## Biaxial strain in the (11-20) plane as a control on the volume per atom of SiO2 (P6_3/mmc)

For SiO2 (P6_3/mmc), the question is which biaxial strain in the (11-20) plane yields a volume per atom of 17.077 Å³ within 0.030 Å³. Calculations with PBE, carried out in GPAW, provide the answer. It should be kept in mind that the calculations were restricted to -3, -2, -1 and 0 %.

The search opens with a run at 0 %, which gives 17.595 Å³.

The current value is too high, and the physics offers a clear guide here: stretching a crystal usually gives it more volume. Following this, the search turns to -1 %, where the value is 17.417 Å³.

A straight line through the last two runs reaches the target at about -2.9 %. The nearest available setting is -3 %, which gives 17.073 Å³.

The run at -3 % gives 17.073 Å³, which meets the target of 17.077 Å³. In total, three runs were needed.

All runs mentioned in this section appear in the table below, listed chronologically.

```
strain (%)  volume per atom (Å³)
0                         17.595
-1                        17.417
-3                        17.073
```